### Search for a given maximum zone-centre phonon frequency without LO shift among crystals of space group R3m

This entry seeks, among 12 crystals of space group R3m, one with a maximum zone-centre phonon frequency without LO shift of 383.4 cm⁻¹, within 10.0 cm⁻¹. The maximum zone-centre phonon frequency without LO shift is calculated for one candidate at a time with PET-MAD-S 1.6 in UPET. Each candidate's bulk modulus, taken from earlier calculations, is shown in the following table.

```
candidate   bulk modulus (GPa)
ZnSnBi2                     37
NbSiC2                     196
In4Sb2PN                    55
Hg5Se4S                     47
Sn2Pb3SeS4                  54
Zn4CdSeS4                   68
CuPb4Se4S4                  41
AlGa5InSb7                  47
MgSnBi2                     29
Zn4CdSe2S3                  65
Si3Ge4Sn3                   60
Ga3In2As4N                  69
```

For crystals of space group R3m, earlier results show that the maximum zone-centre phonon frequency without LO shift is mostly higher where the bulk modulus is higher. This rule guides which candidate comes next. The first candidate is Hg5Se4S, with a maximum zone-centre phonon frequency without LO shift of 239.4 cm⁻¹. With the result too low, Zn4CdSeS4 is chosen for its higher bulk modulus of 68 GPa. It returns 340.9 cm⁻¹. Joining the two latest results by a straight line points to a bulk modulus of roughly 77 GPa. Ga3In2As4N, with 69 GPa, is nearest among those left and yields 583.0 cm⁻¹. No match was found. Judging by the results gathered and the rule used to steer the search, the expected bulk modulus lies between 68 GPa and 69 GPa, but none of the candidates not yet tried falls within it. Of the crystals computed, Zn4CdSeS4 came closest, at 340.9 cm⁻¹.